### The biaxial strain in the (001) plane at which WSi2 (I4/mmm) reaches a target density

We want to find the biaxial strain in the (001) plane at which the density of WSi2 (I4/mmm) reaches 10.12 g/cm³, within 0.03 g/cm³. To answer this, we run calculations with PBEsol in VASP 6.6.1. We can only run the calculations at -3.6, -2.4, -1.2 and 0 %.

We start at 0 % and obtain 9.93 g/cm³. So far the result is too low. We know that stretching a crystal usually lowers its density. This points to -2.4 %, which yields 10.32 g/cm³. A linear estimate from the last two points puts the target at about -1.2 %. The closest setting available is -1.2 %, and it yields 10.13 g/cm³. The search stops here, with three runs in total, because this value matches 10.12 g/cm³ closely enough.